At which biaxial strain in the (001) plane does the volume per atom of Si2GeSnO8 (P1) reach 15.0 Å³, within 0.1 Å³? Calculations with PET-OMAD-S in UPET answer this. Runs can only be done at -2.4, -1.2, 0, +1.2 and +2.4 %. Nothing in between is available.

The search begins at 0 %, with a result of 15.3 Å³.

The value so far is too high. Since stretching a crystal usually gives it more volume, the next run moves to −1.2 %, which gives 15.0 Å³.

This lies within the tolerance, and the search ends.